The aim is to establish, by PBEsol calculations in the unnamed plane-wave code, the strain along [11-20] under uniaxial stress at which the volume per atom of BN (wurtzite) equals 5.88 Å³ to within 0.01 Å³. For this study, calculations are possible at -1.5, 0, +1.5 and +3 % and at no other setting.

The initial run was made at -1.5 % and gave 5.80 Å³. The result stands too low, and stretching a crystal usually gives it more volume. On that basis +1.5 % is chosen next and gives 5.95 Å³. A straight line through the last two runs suggests +0.1 %. The nearest setting that can be used is 0 %, giving 5.88 Å³. The result is within tolerance of the target of 5.88 Å³, and the search closes here.